The aim is to identify, among 13 crystals of three elements, a crystal whose density is 13.1 g/cm³ to within 0.3 g/cm³. Candidates are calculated one after another with optB88-vdW using SIESTA 5.4.2. The mean atomic mass, known for all candidates, is given in the table below.

```
candidate	mean atomic mass (u)
CoCuSe2 (P-4m2)	70
Nb6CN2 (P312)	66
Li6SeS2 (I4/mmm)	21
B7Sb3P4 (R3m)	40
Si2CO6 (C2)	18
Ta3Si4Ge2 (C222)	89
ZrMoP2 (Imm2)	62
HfTa3O8 (C2/m)	71
CoCuAg (P3m1)	77
Y4PTe3 (Pm-3m)	96
Sc2TlP3 (P-6m2)	65
MnZnO2 (Pmc2_1)	38
NiIrGe (Pmn2_1)	108
```

Among crystals of three elements, a higher mean atomic mass has mostly gone with a higher density in earlier results, and the search uses this as a guide.

The first calculation, for Ta3Si4Ge2, yields 9.5 g/cm³.

Since the result is below target, NiIrGe is chosen for its higher mean atomic mass of 108 u. It gives 13.0 g/cm³.

This crystal is the one that was sought, and the search ends here.